The question here is which of 12 crystals that contain mercury has a maximum zone-centre phonon frequency without LO shift of 259.38 cm⁻¹, to within 6.00 cm⁻¹. I calculated the maximum zone-centre phonon frequency without LO shift of the candidates one after another with PET-OMAD-S, using UPET 0.3.1.

The mean nearest-neighbour distance of every candidate is known from earlier calculations and is given in the following table.

| candidate | structure | mean nearest-neighbour distance (Å) |
|---|---|---|
| RbHgBr3 | cubic perovskite | 2.983 |
| Ta2HgMo | Heusler | 2.827 |
| CaHgO2 | R-3m | 2.055 |
| Hg4Te2SeS | Cm | 2.495 |
| Cd3HgS4 | P-4m2 | 2.526 |
| CdHgS2 | P3m1 | 2.530 |
| HgSnPbS3 | I4mm | 2.658 |
| CdHgS2 | P-4m2 | 2.528 |
| Hg3SeS2 | P-3m1 | 2.745 |
| CdHgSeS | R3m | 2.556 |
| Cd2Hg2Te3Se | R3m | 2.748 |
| HgSnSe2 | P4/mmm | 2.880 |

I chose candidates using a trend seen in earlier results for crystals that contain mercury: those with a larger mean nearest-neighbour distance mostly have a lower maximum zone-centre phonon frequency without LO shift.

My first calculation was for CdHgS2 (P3m1), giving 290.18 cm⁻¹.

The result lies above the target, which calls for a larger mean nearest-neighbour distance. I took CdHgSeS, at 2.556 Å, and its calculation gave 255.70 cm⁻¹.

This agrees with 259.38 cm⁻¹ within the tolerance, so no further candidates needed to be examined.